Search over share of S replaced by Se for a target lattice parameter c of FeS2 (Pnnm)

For FeS2 (Pnnm), the question was at which share of S replaced by Se its lattice parameter c would equal 3.418 Å, within 0.010 Å. It was answered with PBEsol calculations run in VASP. No runs were possible at settings other than 0, 25, 50, 75 and 100 %.

The first calculation was done at 50 % and gave 3.447 Å. Since the result was too high and a single run did not show the direction, 25 % was tried next. The value there was 3.398 Å. The search ended without a match. Settings 25 % and 50 % are neighbours, and their results bracketed 3.418 Å, yet both fell outside the tolerance. 25 % came closest at 3.398 Å, and linear interpolation placed the target near 35 %.